Search among crystals of four elements for a set refractive index

Task: find which of 9 crystals of four elements has a refractive index of 2.316, within 0.030. The refractive index is calculated for one candidate at a time, with r2SCAN in the unnamed code. The input structures had already been relaxed using PBE.

Band gap for each candidate, known from earlier calculations:

| candidate | band gap (eV) |
|---|---|
| Sc3AlGa2N6 (Cm) | 2.86 |
| Y2ScAlN4 (Cm) | 2.26 |
| Pb2BrClF2 (P4mm) | 3.46 |
| LiInTl2F6 (Fm-3m) | 4.54 |
| CsTlSnF6 (P3m1) | 5.52 |
| Al3Ga2InN6 (P1) | 2.68 |
| ScAlIn2N4 (Cm) | 1.48 |
| ZrSi4GeN8 (Pm) | 3.14 |
| Al3GaIn2N6 (P1) | 2.28 |

The choice follows a trend seen in earlier results. For crystals of four elements, those with a larger band gap mostly have a lower refractive index.

First candidate: Pb2BrClF2. Its refractive index is 2.105. Too low. Next is a crystal with a smaller band gap: Al3Ga2InN6, at 2.68 eV. It gives 2.257. The last two results, on a straight line, point to a band gap of about 2.38 eV. Al3GaIn2N6 (2.28 eV) is nearest and gives 2.316. The target was 2.316. This crystal meets it, so the search stops.